Question: at which pressure does the mean nearest-neighbour distance of TaSbS4 (Cm) come to 2.477 Å, within 0.001 Å? I answer it with PBE+D3(BJ) calculations in VASP 6.6.1. My choice is limited to 0, 1.5, 3 and 4.5 GPa.

I start at 0 GPa. It gives 2.481 Å. So far the result is too high. I know that pressure usually brings the atoms closer together. That points to 3 GPa, and there I got 2.471 Å. A linear estimate gives about 1.2 GPa. I take 1.5 GPa, the nearest setting, and get 2.475 Å. The search ends without a match. 0 GPa and 1.5 GPa are neighbouring settings whose results bracket 2.477 Å, yet both miss the tolerance. I keep 1.5 GPa as the closest, at 2.475 Å. Interpolating linearly, 2.477 Å would be reached at about 1.0 GPa.

I collect all runs in the table below, earliest first.

| pressure (GPa) | mean nearest-neighbour distance (Å) |
|---|---|
| 0 | 2.481 |
| 3 | 2.471 |
| 1.5 | 2.475 |